Which of 14 crystals that contain indium has a mean nearest-neighbour distance of 2.591 Å, within 0.010 Å? Calculations with PBE+D3(BJ) in GPAW 26.7.0 are run for one candidate at a time.

The candidates and their known mean atomic masses are listed below.

| candidate | structure | mean atomic mass (u) |
|---|---|---|
| In2O | Pn-3m | 81.88 |
| GaInBiF | P6_3mc | 103.13 |
| GaInSb2Te2Se4 | Cm | 99.91 |
| VInTe3 | P3m1 | 109.71 |
| GaInTe2 | P3m1 | 109.94 |
| Al2Ga5InTe8 | P3m1 | 96.14 |
| In4Se3S | C2/m | 91.03 |
| AlGaIn2Te2Se2 | Pm | 92.44 |
| InBiSe3 | R3m | 112.14 |
| GaInSbP | Pmm2 | 84.32 |
| In6Se5S | Cm | 92.99 |
| GaInTeSe | P6_3mc | 97.78 |
| In3SbP2 | P3m1 | 88.03 |
| Ga3InTeSe3 | P3m1 | 86.06 |

The choice among candidates rests on a trend seen earlier for crystals that contain indium. There, a larger mean nearest-neighbour distance mostly accompanies a higher mean atomic mass. For the first candidate, GaInSb2Te2Se4, the mean nearest-neighbour distance is 2.790 Å. This result is too high. A crystal with a lower mean atomic mass is taken next. This is Ga3InTeSe3, with a mean atomic mass of 86.06 u, and it gives 2.545 Å. A linear estimate based on the two most recent results suggests a mean atomic mass of about 88.66 u. The nearest remaining crystal is In3SbP2, whose mean atomic mass is 88.03 u. It gives 2.591 Å. With this result the sought crystal is found. The search is complete.